# Search among films that contain barium for a target ionisation energy

Which of 12 films that contain barium has an ionisation energy of 6.4 eV, within 0.2 eV? The search answers this by calculating one candidate at a time with HSE06@PBE in GPAW. Before these calculations, all structures were relaxed with PBEsol.

The table shows the band gap for each candidate. These values were obtained in earlier calculations.

```
candidate	crystal structure	film	band gap (eV)
BaTaSbO6(11-20)	P312	5.4 Å	4.407
BaSrPI(11-20)	R3m	6.9 Å	1.405
Ba2ZrO4(001)	I4/mmm	13.4 Å	4.168
Ba2ZnO3(001)	C2/c	18.7 Å	3.951
BaLaHfBiO6(001)	–	9 Å, Bi at the surface	4.209
BaSrH2Cl2(100)	–	9 Å, Sr at the surface	5.129
BaSnS2(010)	P2_1/c	6.0 Å	2.663
BaSrPdO3(001)	–	13 Å, Ba at the surface	1.876
BaCa2F6(10-10)	P-3m1	3.5 Å	7.910
BaLiGaP2(100)	I-4m2	7.9 Å	0.682
Ba2CaF6(11-20)	P-3m1	8.5 Å	7.543
BaSr2O3(10-10)	P-3m1	9.6 Å	1.811
```

For films that contain barium, earlier results link band gap and ionisation energy. A higher value of one mostly comes with a higher value of the other. The choice of candidates follows this. BaSr2O3(10-10) is calculated first. It gives 3.8 eV. This result is too low. A crystal with a larger band gap is therefore next. This is BaTaSbO6(11-20), with a band gap of 4.407 eV. It gives 7.7 eV. By a straight line through the last two points, the target lies near a band gap of 3.542 eV. Of the candidates left, Ba2ZnO3(001) is closest, with 3.951 eV. It yields 5.4 eV. The straight line through the last two results points to a band gap of about 4.149 eV. The next candidate is Ba2ZrO4(001), at 4.168 eV. Its value is 5.0 eV. The result for Ba2ZrO4(001) moved away from the target, against the rule of thumb. So the band gap is not all that counts. The search goes on. Since the result is too low, BaLaHfBiO6(001), whose band gap is larger at 4.209 eV, was calculated next, giving 6.4 eV. The tolerance is met. The search ends after five runs.